The task is to find the pressure at which the lattice parameter c of Si2Ge3Sn2C (R3m) reaches 38.991 Å, to within 0.020 Å. Calculations with PBEsol in VASP are used to answer it. For this study, calculations are possible at 0, 1, 2 and 3 GPa and at no other setting.

A first calculation at 0 GPa yields 39.319 Å. It is known that pressure usually shortens the lattice parameters. As the present value is too high, the next run uses 2 GPa, which returns 39.095 Å. The last two runs, joined by a straight line, point to about 2.9 GPa. The run at 3 GPa, the nearest available, gives 38.999 Å. This meets the target of 38.991 Å within tolerance. The search is complete after three runs.

The following table summarises every run, in the sequence in which each was made.

```
pressure (GPa)   c (Å)
0               39.319
2               39.095
3               38.999
```